Among 17 crystals of space group R3m, we look for one with a band gap of 0.748 eV, within 0.090 eV. The band gap is calculated with HSE06@PBE using GPAW, for one candidate after another. Before these calculations, the structures had been relaxed with another method, PBE+D3(BJ).

For each candidate we already know the mean atomic mass, as the following table shows.

| candidate | mean atomic mass (u) |
|---|---|
| LiInPBr | 58.2 |
| LiAlNCl | 20.8 |
| AuBiAsI | 151.9 |
| MgSiN2 | 20.1 |
| Bi2Te2Se | 150.4 |
| LiInPI | 69.9 |
| NbBiC2 | 81.5 |
| Mg2PI | 51.6 |
| K4PbTeC | 71.9 |
| SiPbN2 | 65.8 |
| LiInPCl | 47.0 |
| YInSe2S | 78.7 |
| LuAgNF | 79.0 |
| LiAsNF | 28.7 |
| ZnPbTeSe | 119.8 |
| YBiTe3 | 136.1 |
| ZnSiN2 | 30.4 |

For crystals of space group R3m, a higher mean atomic mass has mostly gone together with a smaller band gap in earlier results. We use this to decide which candidate to try.

First we calculate LiInPBr and obtain 1.415 eV. This is above the target. A higher mean atomic mass should help. LuAgNF has a mean atomic mass of 79.0 u, and its result is 1.716 eV. The result for LuAgNF moved away from the target, against the rule of thumb. So the mean atomic mass is not all that counts. The search continues. To lower the result, a crystal with a higher mean atomic mass is selected: ZnPbTeSe (119.8 u). Its calculation yields 1.023 eV. A linear estimate from the two most recent results suggests a mean atomic mass of roughly 136.0 u. The closest candidate left is YBiTe3, at 136.1 u, which yields 1.225 eV. With YBiTe3, the value moved away from the target rather than towards it. The mean atomic mass alone does not decide the outcome, so the search goes on. To bring the value down, I chose AuBiAsI, with a higher mean atomic mass of 151.9 u, and it gave 0.512 eV. A straight line through the last two results puts the target at a mean atomic mass of about 146.7 u. Of the remaining candidates, Bi2Te2Se comes nearest, with 150.4 u, and gives 0.702 eV. That is close enough to 0.748 eV, and the search ends with this crystal.